**Which thickness of a film with (0001) faces brings the minimum direct gap of CdSnO3 (R-3) to a set value?**

Which thickness of a film with (0001) faces gives CdSnO3 (R-3) a minimum direct gap of 2.01 eV, to within 0.03 eV? Runs with PBE in VASP settle the question. The structures come from an earlier relaxation with PBEsol, not with the method used here. Only the settings 5, 10, 15 and 20 Å are available for runs.

Run one uses 10 Å and returns 1.73 eV. That is too low, and one run does not show which way to go, so the second run uses 20 Å. It gives 1.43 eV.

That step made things worse, so you turn back and try 5 Å, which yields 2.02 eV. That meets the target within the tolerance. The search ends here, after three runs.